The task is to find the biaxial strain in the (0001) plane at which Ag2PbAsI (P3m1) has a minimum direct gap of 0.60 eV, to within 0.01 eV. The calculations use PBEsol in GPAW. Only the settings -1.5, -0.75, 0, +0.75 and +1.5 % are available for runs.

The search begins at 0 %, with a result of 0.56 eV.

This is too low, and one run does not show which way to go. A second run at −1.5 % gives 0.63 eV.

A straight line through the last two points hits the target at about −0.86 %. At −0.75 %, the closest available, we obtain 0.60 eV.

This meets the target of 0.60 eV within the tolerance, and the search stops.